I wanted the pressure at which H4CSN2 (Pnma) has a volume per atom of 9.672 Å³, to within 0.090 Å³. To find it, I ran rVV10 in the unnamed plane-wave code. The only settings available for runs are 0, 1.5, 3 and 4.5 GPa.

First run: 0 GPa, result 10.548 Å³. The result so far is too high. Since pressure lowers the volume per atom, I moved to 1.5 GPa, which gives 9.660 Å³. That is close enough to 9.672 Å³, so I ended the search here. Interpolated between runs, 9.672 Å³ falls at roughly 1.48 GPa.